The aim here is to find the pressure at which the minimum direct gap of ZnS (P6_3mc) reaches 2.21 eV, to within 0.01 eV. This was done with calculations using PBE+D4 in VASP 6.6.1. All structures had first been relaxed with PBE, and these relaxed structures were then used for the calculations. In practice, runs were possible at the following settings and no others: 0, 1.5, 3 and 4.5 GPa.

I started at 0 GPa, which gives 2.03 eV. The first run used the setting at one end of the available range, and the value it gave was too low. This meant that only the settings on one side of it were left to try, so the next run used 1.5 GPa, which gave 2.12 eV. The last two runs, joined by a straight line, point to about 3.0 GPa. At 3 GPa, the closest setting to that, the value is 2.21 eV. As this falls within the tolerance, no further runs were needed.